We look for the thickness of a film with (110) faces that gives SnS (Pnma) a minimum direct gap of 1.626 eV, within 0.004 eV. Each run is an HSEsol calculation in VASP. The crystal structures were relaxed beforehand with another method, PBE. You can run the calculation at 3.8, 5.7, 7.6 and 9.5 Å, but at no other setting.

At 7.6 Å, the first run gives 1.600 eV. The value is too low. We do not yet know the direction. A second run at 5.7 Å gives 1.623 eV. This is within the tolerance, so the search ends.